## Tuning the mean nearest-neighbour distance of VWTe2S2 (P3m1) by biaxial strain in the (0001) plane

We search for the biaxial strain in the (0001) plane that brings the mean nearest-neighbour distance of VWTe2S2 (P3m1) to 2.512 Å. The tolerance is 0.002 Å. All runs use PBE+D3(BJ) in GPAW 26.7.0. Runs are possible only at 0, +1.5, +3 and +4.5 %.

We start at +1.5 %. The result is 2.499 Å.
So far the result is too low. Since stretching a crystal usually moves its atoms apart, the next run uses +4.5 %. The result is 2.524 Å.
A straight line through the two latest points suggests +3.1 %. Running at +3 %, as close as the settings allow, gives 2.511 Å.
This is within the tolerance of the target, 2.512 Å. The search ends here, after three runs.